Calculations with PBEsol in VASP, made for one candidate at a time, are used to identify which of 13 point defects in crystals that contain silicon has a gap between filled and empty levels of 2.68 eV, within 0.05 eV. Values of the distance to the site's neighbours, taken from earlier calculations, are shown for every candidate in the table.

```
candidate  crystal structure                      defect  mean distance to neighbours (Å)
Al2SiO5                 Pnma   N-doped, cell of 32 atoms                           1.7080
TiSiC2                   R3m                     12.5% P                           2.2323
Hg6Si2O7                C2/m  Ge-doped, cell of 30 atoms                           1.7565
Si3Sn                  P-3m1   P-doped, cell of 32 atoms                           2.3939
Si5GeN8                  I-4  Ce-doped, cell of 28 atoms                           2.1952
Si2CN4                  Aea2  Ge-doped, cell of 28 atoms                           1.6551
SnSiO4               P-42_1m                     6.25% N                           2.0647
ScInSi2O7                 C2                     14.3% N                           1.6803
Si2GeN4                 Imma  Al-doped, cell of 28 atoms                           1.9648
Si4Sn                    R3m  Al-doped, cell of 30 atoms                           2.4179
CaFeSi2O6               C2/c                     8.33% N                           1.6605
SiGeO4               P-42_1m  Ga-doped, cell of 24 atoms                           1.9379
Si3Ge                     R3  Bi-doped, cell of 24 atoms                           2.6802
```

Previous results show a trend within point defects in crystals that contain silicon: a larger distance to the site's neighbours mostly goes with a smaller gap between filled and empty levels. The search uses this to choose.

The search starts with Al-doped Si4Sn, whose gap between filled and empty levels is found to be 0.00 eV. Too low a result leads to Ge-doped Si2CN4, a candidate with a smaller distance to the site's neighbours (1.6551 Å). The calculation gives 2.66 eV. This crystal is therefore the one sought, and the search ends.